Using VASP with r2SCAN, runs at several values of the pressure are made until the volume per atom of La2H2C (I-4m2) is within 0.300 Å³ of 21.149 Å³. Runs are available only at the following settings: 0, 2, 4, 6 and 8 GPa.

The first run, at 0 GPa, gives 26.238 Å³. The value so far is too high. Since pressure lowers the volume per atom, the next setting to try is 4 GPa, and it gives 23.366 Å³. Drawing a straight line through the last two results puts the target near 7.1 GPa. The closest setting on offer is 8 GPa, and it gives 20.986 Å³. This is close enough to 21.149 Å³, so no further runs are needed.